The objective is to find, among 12 crystals that contain arsenic, a crystal whose Debye temperature is 407.6 K within 8.0 K. Each candidate is calculated separately with MACE-MPA-0 in MACE. For all candidates, the mean atomic mass is available in advance, as given in the following table.

| candidate | structure | mean atomic mass (u) |
|---|---|---|
| SrTiNiAs2 | I-4m2 | 68.80 |
| Ga3InSbAs3 | Cm | 83.81 |
| Ti2AlAs | Imm2 | 49.41 |
| GaBSbAs | R3m | 69.30 |
| Li5ZrAs2N | P4/mmm | 32.20 |
| Ba3Zn3As2TeO14 | P321 | 48.24 |
| SrCo2AsP | Pmmn | 62.28 |
| MgSiAs2 | I-42d | 50.56 |
| SrNbAsO6 | P312 | 39.05 |
| Al4AsP3 | Amm2 | 34.47 |
| Sc2ZrAs2SeS | Pmmm | 63.14 |
| Al3In3Bi2SbAs3 | Cm | 99.16 |

Among crystals that contain arsenic, a higher mean atomic mass has in earlier results mostly gone with a lower Debye temperature. The choice of candidates is guided accordingly.

Starting with SrTiNiAs2, the calculation yields a Debye temperature of 276.6 K. To raise the result, the next crystal has a lower mean atomic mass: SrNbAsO6, at 39.05 u. Its calculation gives 407.0 K. This crystal meets the target of 407.6 K within the tolerance and is the one sought.